The question here is which biaxial strain in the (001) plane gives GaCuS2 (I-42d) a maximum zone-centre phonon frequency without LO shift of 359.1 cm⁻¹, within 0.8 cm⁻¹, and we settled it with r2SCAN calculations in the unnamed code. The available runs are restricted to -1.5, -0.75, 0, +0.75 and +1.5 %, and intermediate settings were not computed.

A first calculation at -1.5 % yields 368.4 cm⁻¹. With the first run at an extreme setting giving too high a value, there was only one way to go, and 0 % was run next, giving 360.8 cm⁻¹. The change was in the right direction but too small, and the next run, at +0.75 %, goes further. It gives 356.9 cm⁻¹. None of the available settings gives a result within the tolerance of the target. The target, 359.1 cm⁻¹, sits between the results at the adjacent settings 0 % and +0.75 %. The closer one is 0 %, at 360.8 cm⁻¹, and linear interpolation places the target at roughly +0.33 %.

A complete list of these runs, in the order in which they were made, is given in the table that follows.

| strain (%) | max. phonon at Γ, no LO shift (cm⁻¹) |
|---|---|
| -1.5 | 368.4 |
| 0 | 360.8 |
| 0.75 | 356.9 |